Our question concerns Na6AsPO8 (P23): for which pressure is its volume per atom equal to 12.703 Å³, within a tolerance of 0.060 Å³? We answer it by calculation, using VASP 6.6.1 with r2SCAN. The available settings are limited to 0, 2.5, 5 and 7.5 GPa, and the answer must be sought among these.

Our starting point is 0 GPa, which gives 13.210 Å³. The current value is too high. From physics we expect the following: pressure lowers the volume per atom. Following this, we continue with 2.5 GPa and obtain 12.681 Å³.

This lies within the tolerance, and we stop the search at this point. If we interpolate between the results, we find that exactly 12.703 Å³ would be obtained at approximately 2.40 GPa.